**Searching among crystals of four elements for a prescribed volume per atom**

We seek, among 10 crystals of four elements, a crystal with a volume per atom of 18.30 Å³ to within 0.40 Å³. Each candidate is calculated in turn with r2SCAN, using the unnamed plane-wave code.

What is known in advance is the mean atomic mass of each candidate, set out below.

| candidate | structure | mean atomic mass (u) |
|---|---|---|
| Lu2NiSiS6 | P4/mmm | 62.91 |
| InAu2BS4 | I-4 | 80.98 |
| LaLu3Al4O12 | Im-3m | 48.19 |
| Ba2TaGaO6 | P4/mmm | 62.13 |
| GeBi2Te2Se2 | Imm2 | 129.10 |
| Cr2GeO4F2 | Pnma | 30.96 |
| Mg4HfSiO8 | F-43m | 30.84 |
| MgCdH3F | Amm2 | 26.46 |
| K2TaNbO6 | P4mm | 44.80 |
| Ba3SrCaO5 | Cm | 61.97 |

Previous calculations on crystals of four elements indicate that the volume per atom is mostly larger where the mean atomic mass is higher. This relation, limited to crystals of four elements, is used to choose the next candidate.

A first calculation, for LaLu3Al4O12, gives 10.04 Å³. The value is below the target, and the next candidate is therefore InAu2BS4, whose mean atomic mass of 80.98 u is higher. Its result is 19.85 Å³. The value is above the target, and the next candidate is therefore Lu2NiSiS6, whose mean atomic mass of 62.91 u is lower. Its result is 18.21 Å³. This is the crystal that was sought, and the search ends here.